We have 8 crystals of space group Cmc2_1 that contain sulfur to choose from. We want one with a minimum direct gap of 1.932 eV, give or take 0.040 eV. Each candidate is calculated in turn with PBEsol in the unnamed code. The table below lists the formation energy for every candidate, taken from earlier calculations.

| candidate | formation energy (eV/atom) |
|---|---|
| MgCd2Se2S | -0.829 |
| MgZn2Se2S | -0.903 |
| Cu2SiS3 | -0.499 |
| K2S3 | -0.839 |
| MgPb2Se2S | -0.753 |
| Mg2ZnSe2S | -1.085 |
| Zn2CdSeS2 | -0.720 |
| Mg2CdSeS2 | -1.117 |

Among crystals of space group Cmc2_1 that contain sulfur, a higher formation energy mostly goes with a smaller minimum direct gap, according to earlier results. That helps us pick the next candidate. We start with MgPb2Se2S. The result is 1.005 eV. The result is too low. We move to a lower formation energy and take Mg2CdSeS2 (-1.117 eV/atom). It gives 2.281 eV. Using a straight line through the last two results, we aim for a formation energy near -1.017 eV/atom. The best match left is Mg2ZnSe2S, at -1.085 eV/atom. It gives 2.360 eV. The rule of thumb fails for Mg2ZnSe2S. Its result is further from the target. Other things matter besides the formation energy. We go on. We are above the target. So we look for a higher formation energy. MgZn2Se2S, at -0.903 eV/atom, gives 1.956 eV. This is the crystal we were looking for.